This section describes a search for the strain along [010] under uniaxial stress that brings the density of FeSbO4 (Cmmm) to 6.062 g/cm³, within 0.008 g/cm³. All runs use PBEsol in the unnamed code. The set of admissible settings is restricted to -1.2, 0, +1.2 and +2.4 %.

The search begins at 0 %, where the result is 6.016 g/cm³.

At this stage the result is too low. It is known that stretching a crystal usually lowers its density. The search therefore moves to -1.2 %, where the calculated value is 6.067 g/cm³. As this lies within the tolerance, the search terminates here.